At which biaxial strain in the (10-10) plane does the volume per atom of SiC (wurtzite) come to 10.378 Å³, within 0.020 Å³? This is determined with PBE in GPAW 26.7.0. The accessible settings are limited to -1, -0.5, 0, +0.5 and +1 %.

At 0 %, the first run yields 10.552 Å³. -0.5 % is chosen next because the value is too high and stretching a crystal usually gives it more volume. It gives 10.463 Å³. A linear estimate from the last two runs puts the target at about -0.98 %. The nearest setting available is -1 %, which gives 10.376 Å³. The target is met at -1 %, with 10.376 Å³, after three runs.